Using LAMMPS with Tersoff, runs at several settings were made to find the strain along [100] under uniaxial stress at which the volume per atom of SiGe (Cm) is 23.150 Å³, within 0.030 Å³. Only the settings -3, -1.5, 0, +1.5 and +3 % were available for the runs.

At 0 %, the first calculation gives 23.405 Å³. Physics gives a clear hint here: stretching a crystal usually gives it more volume. With the value too high, the next setting to try was -1.5 %, and it produced 23.277 Å³. According to a straight line through the last two points, the target lies at about -3.0 %. The nearest setting that can be used is -3 %, which gives 23.153 Å³. This value is sufficiently close to the target, and so no further runs were needed.